Here we ask which of 15 crystals that contain tin comes within 1.0 GPa of a shear modulus of 20.7 GPa. Calculations with GFN1-xTB in tblite are run for one candidate after another. The table below gives the mean nearest-neighbour distance for each candidate, taken from earlier calculations.

```
candidate,structure,mean nearest-neighbour distance (Å)
Si9SnC2,P3,2.0586
Ge5Sn7,P3m1,2.6153
Si4GeSn3,Pm,2.4556
SiSn7,P-43m,2.6972
Si2Ge5Sn2Pb,C2,2.5059
Si2Ge3Sn3,Cm,2.4905
Ge9Sn2C,Cm,2.3393
Ge4Sn5Pb,R3m,2.6237
SiSnC8,Cm,1.6338
Si5GeSn2,R3m,2.4472
Si3Sn5,R3m,2.6046
Si5Ge3Sn2,Cm,2.4543
Si4Ge3Sn,Pm-3m,2.6611
Si5Sn,Amm2,2.4263
Si6GeSn,R3m,2.4416
```

When choosing among crystals that contain tin, it helps that a larger mean nearest-neighbour distance has mostly gone with a lower shear modulus in earlier results for such crystals. We let this guide the search.

The search opens with Ge9Sn2C, whose calculated shear modulus is 32.1 GPa. That is too high, so next we take a crystal with a larger mean nearest-neighbour distance: Si6GeSn, whose mean nearest-neighbour distance is 2.4416 Å. It gives 36.9 GPa. With Si6GeSn we ended up further from the target, contrary to the rule of thumb. Clearly mean nearest-neighbour distance does not decide everything, and we continue. We are too high, which points to a crystal with a larger mean nearest-neighbour distance. With 2.5059 Å, Si2Ge5Sn2Pb fits, and it gives 27.1 GPa. Joining the last two results with a straight line points to a mean nearest-neighbour distance of about 2.5479 Å. Among the remaining crystals, Si3Sn5 is closest with 2.6046 Å. It yields 19.7 GPa. So this crystal is the one we were searching for, and we can stop here.